For WMo3S8 (Pmm2), the biaxial strain in the (010) plane is sought that gives a density of 5.91 g/cm³, with a tolerance of 0.02 g/cm³. All runs use PBE+D3(BJ) in VASP. The available settings are limited to -2, -1, 0, +1 and +2 %, and each run uses one of these.

At 0 % the first result is 5.82 g/cm³. At this stage the result is too low, and stretching a crystal usually lowers its density. Setting -1 % is therefore run next. It gives 5.92 g/cm³.

That lies within the tolerance, and no further runs are needed. Interpolation between runs: exactly 5.91 g/cm³ at about -0.90 %.